# Finding the biaxial strain in the (001) plane that gives GaCuS2 (I-42d) a target maximum zone-centre phonon frequency without LO shift

A maximum zone-centre phonon frequency without LO shift of 367 cm⁻¹, within 1 cm⁻¹, is targeted for GaCuS2 (I-42d) by varying the biaxial strain in the (001) plane. All runs were made in the unnamed code with HSE06. It should be kept in mind that calculations are possible at -1.5, -0.75, 0, +0.75 and +1.5 % and at no other settings.

Starting at +1.5 %, the result is 357 cm⁻¹.

The first run was made at an extreme of the available settings, and its result was too low. Only settings on one side therefore remain, so +0.75 % was tried next. This gave 360 cm⁻¹.

From a straight line through the two most recent results, the target should be met near −1.00 %. The run was made at −0.75 %, the nearest possible setting, giving 367 cm⁻¹.

With this, the tolerance is satisfied and the search was stopped.